**Selection of a crystal from sheets that contain tin for a set minimum direct gap**

The aim was to find which of 11 sheets that contain tin had a minimum direct gap of 1.7 eV, within 0.1 eV. The minimum direct gap was calculated with LDA in SIESTA 5.4.2 for one candidate at a time. Previously calculated values of the mean nearest-neighbour distance for the candidates were as follows.

```json
[
  {"candidate": "ZnSn3O4", "form": "2 layers", "mean nearest-neighbour distance (Å)": 2.0982},
  {"candidate": "Sn3Se5S", "form": "2 layers", "mean nearest-neighbour distance (Å)": 2.6664},
  {"candidate": "SnPbSe2", "form": "single layer", "mean nearest-neighbour distance (Å)": 2.7582},
  {"candidate": "GeSnSe4", "form": "single layer", "mean nearest-neighbour distance (Å)": 2.6058},
  {"candidate": "MgSn3O4", "form": "2 layers", "mean nearest-neighbour distance (Å)": 2.0991},
  {"candidate": "SnS2", "form": "3 layers", "mean nearest-neighbour distance (Å)": 2.5809},
  {"candidate": "PtSnSe2S2", "form": "single layer", "mean nearest-neighbour distance (Å)": 2.4582},
  {"candidate": "Pt2SnSe3S3", "form": "single layer", "mean nearest-neighbour distance (Å)": 2.4369},
  {"candidate": "GeSnSe2S2", "form": "2 layers", "mean nearest-neighbour distance (Å)": 2.5251},
  {"candidate": "CdSn3O4", "form": "2 layers", "mean nearest-neighbour distance (Å)": 2.1806},
  {"candidate": "SnSb2Te4", "form": "2 layers", "mean nearest-neighbour distance (Å)": 3.0415}
]
```

Earlier results for sheets that contain tin showed that those with a larger mean nearest-neighbour distance mostly had a smaller minimum direct gap, and this guided the choice of candidates. The search began with Sn3Se5S, which gave a minimum direct gap of 0.7 eV. As the value fell short of the target, the next candidate was MgSn3O4, whose mean nearest-neighbour distance was smaller at 2.0991 Å. The result was 1.7 eV. The value agreed with the target of 1.7 eV, so this crystal was taken as the one sought.